Finding the biaxial strain in the (010) plane that gives Y2SiGeO7 (Cm) a chosen strain normal to the plane

The biaxial strain in the (010) plane is varied until the strain normal to the plane of Y2SiGeO7 (Cm), calculated with PBE in VASP, lies within 0.20 % of 0.94 %. The choice is limited to -1.5, -0.75, +0.75 and +1.5 %, since runs are possible only there.

The first result, at −1.5 %, is 1.67 %. So far the result is too high, and a crystal that is stretched in a plane usually gets thinner across it. The search therefore continues with +0.75 %, giving −0.81 %. A linear estimate from the last two runs puts the target near −0.84 %. The closest available setting is −0.75 %, which gives 0.83 %. This meets the target of 0.94 % within the tolerance after three runs.